### A search among crystals of space group P31m that contain nitrogen for a given longitudinal speed of sound: progress report

The question is which of 15 crystals of space group P31m that contain nitrogen has a longitudinal speed of sound of 5.20 km/s, within 0.10 km/s. We calculate the longitudinal speed of sound with r2SCAN in the unnamed plane-wave code, one candidate at a time. Earlier calculations already give the mean nearest-neighbour distance for every candidate. These values are collected here.

| candidate | mean nearest-neighbour distance (Å) |
|---|---|
| Ga6P5N | 2.1892 |
| In6AsN5 | 2.1988 |
| Al2GaIn3N6 | 1.9584 |
| In5BN6 | 1.9119 |
| Al6AsN5 | 1.9372 |
| AlGa3In2N6 | 1.9494 |
| Sc6AsN5 | 2.1327 |
| Al3Ga2InN6 | 1.9215 |
| ScAl2In3N6 | 1.9838 |
| AlIn5N6 | 2.0439 |
| Ga6PN5 | 1.9839 |
| Al5GaN6 | 1.8921 |
| Al2Ga3InN6 | 1.9295 |
| ScIn5N6 | 2.1356 |
| AlGa2In3N6 | 1.9675 |

Earlier results for crystals of space group P31m that contain nitrogen show that those with a larger mean nearest-neighbour distance mostly have a lower longitudinal speed of sound. We use this to guide the choice of candidates. The search begins with Ga6P5N, with a longitudinal speed of sound of 6.43 km/s. The result is above the target, which points to a crystal with a larger mean nearest-neighbour distance. Next is In6AsN5 (2.1988 Å), giving 5.23 km/s. That matches the target of 5.20 km/s within the tolerance, and the search ends after two runs.